**Finding the share of Te replaced by Se that gives WTe2 (single layer) a chosen lattice parameter b**

The goal here is to find the share of Te replaced by Se at which WTe2 (single layer) has a lattice parameter b of 5.853 Å, within 0.010 Å. We answer this with LDA, using GPAW 26.7.0. Keep in mind that the settings are fixed in advance. Only 0, 37.5, 50, 87.5 and 100 % can be used.

The search begins with a run at 0 %, which gives 6.179 Å. The first run was made at an extreme setting, and the result was above the target. This leaves settings on one side only. We therefore try 37.5 % next and obtain 6.082 Å. The last step went the right way but not far enough. The next run goes further, to 87.5 %, and gives 5.899 Å. The direction is right and the step too small. The next run, at 100 %, gives 5.828 Å. The search ends without a match. Between 87.5 % and 100 % the result passes 5.853 Å, yet both values stay outside the tolerance. The best available choice is 100 %, which gives 5.828 Å. A linear estimate places the target at about 96 %.